Our question concerns Al3Co2 (P-3m1): for which share of Co replaced by Ni is its density of states near the Fermi level equal to 0.599 states/eV per atom, within a tolerance of 0.020 states/eV per atom? We answer it by calculation, using VASP 6.6.1 with r2SCAN. In the present case, a calculation can be run at 0, 33.3, 50, 83.3 and 100 % only.

At 100 %, the calculated value is 0.267 states/eV per atom. With the first run at an end of the range and its result too low, the remaining candidates lie on one side. 83.3 % is run next and gives 0.324 states/eV per atom.

A straight line through the last two results reaches the target at about 3 %. The nearest available setting is 0 %, which gives 0.715 states/eV per atom. The last two runs define a straight line, which crosses the target at approximately 25 %. At the nearest available setting, 33.3 %, we obtain 0.605 states/eV per atom. The value agrees with the target of 0.599 states/eV per atom within the tolerance, which concludes the search after four runs.